One candidate at a time, the ionisation energy of 10 films that contain arsenic is calculated with PBEsol in VASP 6.6.1 until one comes to 5.000 eV, within 0.080 eV. From earlier calculations, the band gap values are as follows.

```json
[
  {"candidate": "In2AsP(11-20)", "crystal structure": "P3m1", "film": "4.2 Å", "band gap (eV)": 1.825},
  {"candidate": "AlGa2As3(100)", "crystal structure": "Imm2", "film": "4.0 Å", "band gap (eV)": 1.618},
  {"candidate": "Mg2AsCl(11-20)", "crystal structure": "R3m", "film": "8.7 Å", "band gap (eV)": 0.867},
  {"candidate": "Ga3In2SbAs4(010)", "crystal structure": "Cm", "film": "4.2 Å", "band gap (eV)": 1.392},
  {"candidate": "Ga3Sb2As(010)", "crystal structure": "Imm2", "film": "19.0 Å", "band gap (eV)": 0.269},
  {"candidate": "Cd2As2SO6(110)", "crystal structure": "–", "film": "11 Å, S at the surface", "band gap (eV)": 1.873},
  {"candidate": "ZnGeAs2(11-20)", "crystal structure": "R3m", "film": "8.0 Å", "band gap (eV)": 0.199},
  {"candidate": "Ga6As5P(010)", "crystal structure": "Cm", "film": "6.0 Å", "band gap (eV)": 0.188},
  {"candidate": "Ga5As3P2(110)", "crystal structure": "–", "film": "10 Å, P at the surface", "band gap (eV)": 0.719},
  {"candidate": "PbSbAsO6(11-20)", "crystal structure": "P312", "film": "10.3 Å", "band gap (eV)": 2.479}
]
```

In earlier results for films that contain arsenic, the ionisation energy is mostly higher when the band gap is larger. This is used to choose the next candidate. The search starts with Mg2AsCl(11-20), which gives 5.284 eV. The value is above the target, so Ga5As3P2(110) comes next. Its band gap, 0.719 eV, is smaller, and its result is 5.125 eV. To bring the value down, Ga3Sb2As(010) is taken next, with a smaller band gap of 0.269 eV. It gives 4.537 eV. Outcome: none. Interval for the band gap, from the results and the search rule: 0.269 eV to 0.719 eV. Untried candidates in that interval: none. Closest result: Ga5As3P2(110), 5.125 eV.